One candidate at a time, calculations with SevenNet-l3i5 in SevenNet 0.13.0 determine the maximum zone-centre phonon frequency without LO shift until one of 11 crystals of space group I-4m2 that contain indium gives 144.7 cm⁻¹ within 10.0 cm⁻¹.

The following table gives the bulk modulus of each candidate from earlier calculations.

```
candidate	bulk modulus (GPa)
YSc2InN4	173
In3AsP2	55
MgGaIn2	39
In3As2P	50
Ga4InAs5	57
Al5In2P7	72
In3SbP2	47
Al5In2Sb7	42
VInSi2O8	193
Li2LuInO4	94
Al3Ga2In2P7	70
```

The search relies on a trend from earlier results for crystals of space group I-4m2 that contain indium: where the bulk modulus is higher, the maximum zone-centre phonon frequency without LO shift is mostly higher as well. A calculation for YSc2InN4, the first candidate, gives a maximum zone-centre phonon frequency without LO shift of 502.7 cm⁻¹. The result exceeds the target. The search moves to a lower bulk modulus and takes Li2LuInO4 (94 GPa), which gives 502.0 cm⁻¹. Since the value lies above the target, the search picks MgGaIn2, whose bulk modulus of 39 GPa is lower. It gives 151.0 cm⁻¹. With this match, the search concludes after three runs.